This section determines which biaxial strain in the (001) plane brings the density of Ti2SiGe (P2/m) to 5.599 g/cm³ within 0.020 g/cm³, using PBEsol in the unnamed code. Calculations are available only at -1.5, 0, +1.5 and +3 %.

A first calculation at 0 % yields 5.503 g/cm³.

It is known that stretching a crystal usually lowers its density. Given a result that is too low, the search continued with −1.5 %, which gave 5.599 g/cm³. With this result inside the tolerance, the search is complete.